### Effective electron mass across crystals of three elements

The aim is an effective electron mass of 0.49 mₑ, within 0.03 mₑ, among 10 crystals of three elements. Each candidate gets its own optB88-vdW calculation in VASP. Structures were relaxed beforehand with PBE+D3(BJ). Previous calculations give these band gaps for the candidates.

| candidate | structure | band gap (eV) |
|---|---|---|
| SnPbI6 | R3 | 0.577 |
| Ga7InSe8 | P3m1 | 0.518 |
| Sn4Se5S3 | P3m1 | 0.599 |
| AgBiCl4 | C2/m | 1.625 |
| GaCuCl4 | P2/m | 0.648 |
| MoSeS | P6_3mc | 0.672 |
| In2SeS | P-6m2 | 0.408 |
| InCuCl4 | P2/m | 0.465 |
| MgB2Cl8 | P-3m1 | 3.528 |
| Ga2TeSe | P6_3mc | 0.301 |

For crystals of three elements, past results show a larger band gap usually together with a larger effective electron mass. Candidates are picked accordingly.

For InCuCl4, the first candidate, the calculated effective electron mass is 0.55 mₑ. The result lies above the target, so the search moves to a smaller band gap. Ga2TeSe, at 0.301 eV, gives 0.08 mₑ. Since this falls short, a candidate with a larger band gap is chosen: In2SeS (0.408 eV), which returns 0.09 mₑ. Search closed without a result. The target was 0.49 mₑ, and from the completed runs and the search rule the band gap needed falls between 0.408 eV and 0.465 eV. For the candidates still untried, every band gap lies outside that range. InCuCl4's result of 0.55 mₑ came closest.